Among 10 crystals of space group P4/mmm, find one with a formation energy of -1.60 eV/atom to within 0.10 eV/atom. Each candidate needs its own PBEsol calculation in SIESTA 5.4.2.

From earlier calculations we have the mean nearest-neighbour distance of all candidates. The table lists them.

| candidate | mean nearest-neighbour distance (Å) |
|---|---|
| LaHfN2 | 2.45 |
| Sr2Ti2O5 | 2.11 |
| AlCo2Mo | 2.48 |
| Sr2LaNbO6 | 2.25 |
| LiInF2 | 2.48 |
| AlCu3 | 2.56 |
| PtPbTeSe | 2.88 |
| Cs3RbIBrCl2 | 3.51 |
| BaTa2PbO6 | 2.20 |
| Sr3Hf2NbO9 | 2.20 |

Earlier results for crystals of space group P4/mmm show a pattern. Those with a larger mean nearest-neighbour distance mostly have a higher formation energy. This guides our choice.

We begin with BaTa2PbO6. It gives -2.68 eV/atom. This is below the target. Next comes AlCu3, whose mean nearest-neighbour distance is larger: 2.56 Å. It gives -0.19 eV/atom. The last two results, joined by a straight line, point to a mean nearest-neighbour distance of roughly 2.36 Å. Next: LaHfN2 (2.45 Å), result -1.58 eV/atom. That matches -1.60 eV/atom. The search ends after three runs.